We searched 9 crystals of space group P2_1/m for one with a longitudinal speed of sound of 6.0 km/s, to within 0.1 km/s. Candidates were calculated one after the other with PET-OMat-S in UPET. Below, the candidates are listed together with their volume per atom from earlier calculations.

| candidate | volume per atom (Å³) |
|---|---|
| HfNb | 20.2 |
| Pt2SiGe | 16.1 |
| Pd2SiGe | 15.9 |
| CoPdB2 | 9.2 |
| ZrHfRuN3 | 11.5 |
| HfTaNbN3 | 11.2 |
| Ni2SiGe | 12.9 |
| NaGeI3 | 41.8 |
| ZrHfTaN3 | 11.5 |

The choice is guided by earlier results for crystals of space group P2_1/m: those with a larger volume per atom mostly have a lower longitudinal speed of sound. The search begins with NaGeI3. Its longitudinal speed of sound is 1.4 km/s. This is below the target, so we turned to Ni2SiGe, whose volume per atom of 12.9 Å³ is smaller. Its result is 5.6 km/s. A linear estimate from the last two results places the target near a volume per atom of 10.1 Å³. The closest remaining candidate is CoPdB2, at 9.2 Å³, which gives 6.3 km/s. Fitting a straight line to the last two results gives a volume per atom of about 10.8 Å³ for the target. The next candidate is HfTaNbN3 (11.2 Å³), the nearest one remaining, which gives 6.1 km/s. That matches the target of 6.0 km/s, so this is the crystal sought, found after four runs.